The task is to find, among 12 crystals that contain scandium, a crystal with a minimum direct gap of 2.9 eV to within 0.1 eV. Each candidate is calculated in turn with LDA in VASP. For each candidate, the mean nearest-neighbour distance has already been calculated, and these values are collected in the following table.

```
candidate          mean nearest-neighbour distance (Å)
Sc4GaN5 (C2/m)                                  2.1792
ScNbPb2O6 (Amm2)                                2.0216
Mg2Sc2AlGaO8 (Pm)                               1.9264
ScGe2SbS5 (P3m1)                                2.5883
YSc2Al2N5 (I4mm)                                2.0674
ScTaO4 (P-4m2)                                  2.0077
LuScAlN3 (Imm2)                                 2.1296
ScAl2GaO6 (R3)                                  1.8866
Sc2InN3 (Immm)                                  2.2063
ScAlInN3 (C2/m)                                 2.0843
YSc3InN5 (Cm)                                   2.2103
LaSc2BiO6 (P-3m1)                               2.1036
```

Earlier results for crystals that contain scandium show that those with a larger mean nearest-neighbour distance mostly have a smaller minimum direct gap, and this guided the choice of candidates.

1. The first candidate is ScAl2GaO6, whose minimum direct gap comes out as 4.7 eV.
2. The result is above the target, so LaSc2BiO6, with a larger mean nearest-neighbour distance of 2.1036 Å, is calculated next and gives 2.1 eV.
3. A straight line through the last two results puts the target at a mean nearest-neighbour distance of about 2.0368 Å. Of the remaining candidates, ScNbPb2O6 comes closest (2.0216 Å), and it gives 2.5 eV.
4. The straight line through the last two points reaches the target at a mean nearest-neighbour distance near 1.9396 Å, and Mg2Sc2AlGaO8, whose mean nearest-neighbour distance of 1.9264 Å is closest among those left, yields 3.9 eV.
5. Following a linear estimate of about 1.9944 Å for the mean nearest-neighbour distance, we choose ScTaO4, the closest remaining candidate at 2.0077 Å, and obtain 2.9 eV.

That places it within the tolerance, and the search concludes after five runs.